Reaching a target net spin moment per atom in FeSn (P6/mmm) by adjusting the share of Fe replaced by Ru

We seek the share of Fe replaced by Ru at which FeSn (P6/mmm) has a net spin moment per atom of 0.826 μB, to within 0.030 μB. The answer comes from PBEsol calculations run in the unnamed plane-wave code. Calculations are available only at 0, 33.3, 66.7, 83.3 and 100 %.

The first setting tried is 33.3 %. It gives 0.647 μB. Since the value is too low and one run gives no trend, a further run follows at 0 %. It gives 0.847 μB. With this value the target is reached within the tolerance. The search is complete. By interpolating between the runs, a value of precisely 0.826 μB is expected near 3.5 %.